Suppose we need the mean nearest-neighbour distance of CoSb2 (P2_1/c) to be 2.5136 Å, to within 0.0009 Å. At which biaxial strain in the (001) plane does that happen? Calculations with PBEsol in VASP 6.6.1 can tell us. Before you choose, check which settings are available. The calculations exist only for 0, +1, +2 and +3 %.

Our first try is at 0 %, and it gives 2.5012 Å. So far the value is too low. Since stretching a crystal usually moves its atoms apart, the next setting should lie on the side this points to, so we try +1 %. It gives 2.5130 Å. We are now within the tolerance, which ends the search after two runs.